The aim is to find the biaxial strain in the (11-20) plane at which the band gap of Si4SnC5 (R3m) comes to 0.496 eV, within 0.010 eV. Calculations with PBEsol in ABINIT are used for this. Only the settings 0, +1.2, +2.4 and +3.6 % are available for runs.

Starting at 0 %, the result is 0.692 eV. The first value, obtained at the extreme setting, exceeds the target. Only one side is left open, and the next run, with +1.2 %, gives 0.589 eV. By a linear estimate from the last two runs, the target lies near +2.3 %. The closest available setting, +2.4 %, gives 0.497 eV. This value meets the tolerance, and no further runs are needed.